At which pressure does the lattice parameter c of CrAgSeS (R3m) reach 20.56 Å? We allow a tolerance of 0.01 Å and find the answer with PBE calculations in GPAW. Before we look for an answer, keep in mind that calculations can only be run at a fixed set of settings, namely 0, 1.5, 3 and 6 GPa.

The search starts at 0 GPa, where the result is 20.72 Å. Let us use what we know from physics. The current value is too high, and pressure usually shortens the lattice parameters. That points us toward 1.5 GPa, and the calculation gives 20.67 Å. A straight line through the last two runs reaches the target at about 4.8 GPa. The nearest setting available is 6 GPa, and it gives 20.56 Å. We have reached 20.56 Å within the tolerance, and the search ends here.

Here is a summary of each run in this example, in the same order as they were carried out.

```
pressure (GPa)  c (Å)
0               20.72
1.5             20.67
6               20.56
```